At which pressure does CuAg5As2S8 (C2) reach a lattice parameter a of 7.921 Å, within 0.003 Å? We settle this with PBEsol calculations done in Quantum ESPRESSO 7.5. We can run the calculation at 0, 0.5, 1, 1.5 and 2 GPa, but not at settings between these values.

The first run, at 1.5 GPa, gives 7.899 Å. Our current value was too low. Physics helps here: pressure usually shortens the lattice parameters. That fixes the side of the next setting, 1 GPa, and the run there gave 7.913 Å. A straight line through the last two runs reaches the target at about 0.71 GPa. The nearest setting available is 0.5 GPa, and it gives 7.927 Å. Settings 0.5 GPa and 1 GPa sit next to each other and their results enclose the target of 7.921 Å. Neither is close enough to count. The nearer one is 0.5 GPa, which gave 7.927 Å. Drawing a straight line between the two results, the target would be met at roughly 0.71 GPa.